Which of 12 crystals of three elements has a maximum zone-centre phonon frequency without LO shift of 155.2 cm⁻¹, within 20.0 cm⁻¹? We calculate the maximum zone-centre phonon frequency without LO shift one candidate at a time with PET-OMat-S in UPET.

Here is the mean nearest-neighbour distance of each candidate, as found in earlier calculations.

```json
[
  {"candidate": "CoNiB", "structure": "Ima2", "mean nearest-neighbour distance (Å)": 2.1186},
  {"candidate": "VMoN2", "structure": "Imm2", "mean nearest-neighbour distance (Å)": 2.1233},
  {"candidate": "GaInAs2", "structure": "R3m", "mean nearest-neighbour distance (Å)": 2.5406},
  {"candidate": "Cr3Fe3Ge2", "structure": "P-6m2", "mean nearest-neighbour distance (Å)": 2.5147},
  {"candidate": "HfMoC", "structure": "P3m1", "mean nearest-neighbour distance (Å)": 2.1816},
  {"candidate": "TaNbS5", "structure": "Amm2", "mean nearest-neighbour distance (Å)": 2.3914},
  {"candidate": "SrCu2S2", "structure": "I4/mmm", "mean nearest-neighbour distance (Å)": 2.5505},
  {"candidate": "CuBiTe2", "structure": "P3m1", "mean nearest-neighbour distance (Å)": 2.7317},
  {"candidate": "HfSi5N8", "structure": "I-4", "mean nearest-neighbour distance (Å)": 1.7661},
  {"candidate": "Nb2GeS", "structure": "Imm2", "mean nearest-neighbour distance (Å)": 2.5597},
  {"candidate": "Nb4Pd3P8", "structure": "P-4m2", "mean nearest-neighbour distance (Å)": 2.5141},
  {"candidate": "Ti4NbN5", "structure": "I4/m", "mean nearest-neighbour distance (Å)": 2.1118}
]
```

We let earlier results for crystals of three elements guide the choice. In those, the ones with a larger mean nearest-neighbour distance mostly have a lower maximum zone-centre phonon frequency without LO shift.

1. First up is CoNiB. Its maximum zone-centre phonon frequency without LO shift is 505.0 cm⁻¹.
2. We need to come down, so we try a larger mean nearest-neighbour distance: SrCu2S2 at 2.5505 Å, which gives 294.9 cm⁻¹.
3. Too high. We move to CuBiTe2, whose mean nearest-neighbour distance is larger at 2.7317 Å, and get 168.9 cm⁻¹.

With this result within the tolerance, we have found our crystal after three runs in total.